The strain along [010] under uniaxial stress that brings the volume per atom of W4Se5S3 (Cm) to 18.265 Å³ ± 0.040 Å³ is sought, using GFN1-xTB in tblite. The answer must come from runs at -3, -1.5, 0, +1.5 and +3 %, since these are the only settings that can be computed.

The first run, at 0 %, gives 18.089 Å³. Stretching a crystal usually gives it more volume. As the value is too low, +1.5 % is the next setting to try. It gives 18.288 Å³. With this result inside the tolerance, the search ends. It took two runs.